We want the lattice thermal conductivity at 300 K of BN (zinc blende) to come to 653 W/(m K), within 20 W/(m K), and ask which biaxial strain in the (001) plane achieves this. The answer comes from PBEsol calculations in VASP 6.6.1. The choice is restricted to -1.5, 0, +1.5 and +3 %, since these are the only settings at which a run can be made.

We begin at 0 % and obtain 872 W/(m K). The value is too high, but from one run we cannot tell the direction. So we try +1.5 %, which gives 769 W/(m K). The last two points, joined by a straight line, reach the target at about +3.2 %. At +3 %, the nearest setting, the result is 666 W/(m K). The search is finished, since this value is close enough to 653 W/(m K). It took three runs.

All of these runs are gathered in the table that follows, listed in the order in which they were done.

```
strain (%)  lattice thermal conductivity at 300 K (W/(m K))
0                                                       872
1.5                                                     769
3                                                       666
```